Setting the Fermi velocity of FeS (P4/nmm) through the choice of biaxial strain in the (001) plane

We seek the biaxial strain in the (001) plane at which the Fermi velocity of FeS (P4/nmm) reaches 3.011 ×10⁵ m/s within 0.006 ×10⁵ m/s, using calculations with PBE+D3(BJ) in GPAW. Calculations are available only at -0.8, 0, +0.8 and +1.6 %.

The calculation at 0 % comes first and gives 3.061 ×10⁵ m/s.
The result is above the target. To find the direction, a second run is made at +0.8 %, which gives 3.015 ×10⁵ m/s.
This meets the target within tolerance, which ends the search.